### Search over biaxial strain in the (0001) plane for the band gap of GaIn3Se2S2 (P3m1)

The aim was a band gap of 0.50 eV for GaIn3Se2S2 (P3m1), with a tolerance of 0.04 eV, reached by varying the biaxial strain in the (0001) plane. All runs were done in VASP 6.6.1 at the r2SCAN level. All crystals were taken in structures that had already been relaxed with PBE+D3(BJ). Runs were available for -1.5, 0, +1.5 and +3 %, and only for these.

The run at -1.5 % came first and yielded 1.19 eV. With the first run at the end of the range and its value too high, only one direction was left to search. The run at +1.5 % followed and returned 0.67 eV.

A straight line through the last two runs reached the target at about +2.5 %. The nearest available setting was +3 %, which gave 0.48 eV. The search ended here, since the result was within the tolerance.